This section records a search for the pressure that brings the density of HfAu2 (I4/mmm) to 18.4 g/cm³, with a tolerance of 0.1 g/cm³. All runs use WC in SIESTA. Calculations are available only at the following settings: 0, 3, 6 and 9 GPa.

The first setting tried is 0 GPa, and the value there is 17.6 g/cm³. It is known that pressure raises the density. With the current value too low, the next run therefore uses 6 GPa and returns 18.1 g/cm³. On a straight line through the two latest runs, the target falls at about 9.6 GPa. At 9 GPa, the nearest setting, the value is 18.4 g/cm³. The result agrees with the target of 18.4 g/cm³ within the tolerance, so the search stops here.